Looking through crystals that contain molybdenum for a given effective hole mass

Out of 11 crystals that contain molybdenum, we look for one with an effective hole mass of 0.830 mₑ, within 0.020 mₑ, and compute the effective hole mass one candidate at a time with r2SCAN+rVV10 in VASP. We take the crystal structures as relaxed beforehand with PBE+D3(BJ), and compute everything here on top of them.

Here is the band gap for each candidate, taken from earlier calculations.

| candidate | band gap (eV) |
|---|---|
| WMo3Se8 (Pmm2) | 0.85 |
| WMoSeS3 (Cm) | 0.83 |
| W3MoTe3Se4S (Pm) | 0.75 |
| WMoS4 (R3m) | 0.91 |
| WMoO4 (Cm) | 0.90 |
| Mo2TeSeS2 (Pm) | 0.66 |
| MoS2 (P6_3/mmc) | 0.86 |
| WMo3S8 (Imm2) | 0.88 |
| WMoSe4 (Pmma) | 0.86 |
| MoSeS (P6_3mc) | 0.77 |
| WMoTeSe3 (Pmn2_1) | 0.79 |

If we look at earlier results for crystals that contain molybdenum, a larger band gap mostly comes with a smaller effective hole mass. We choose the next candidate with that in mind.

We begin with Mo2TeSeS2 and get 0.967 mₑ. Too high. We move to a larger band gap and take W3MoTe3Se4S, whose band gap is 0.75 eV. It gives 1.018 mₑ. With W3MoTe3Se4S, we move further from the target instead of closer. So band gap doesn't decide everything, and we go on. Since we're above the target, we try WMo3Se8, with its larger band gap of 0.85 eV. It gives 0.845 mₑ. That matches what we want, so this crystal is our answer.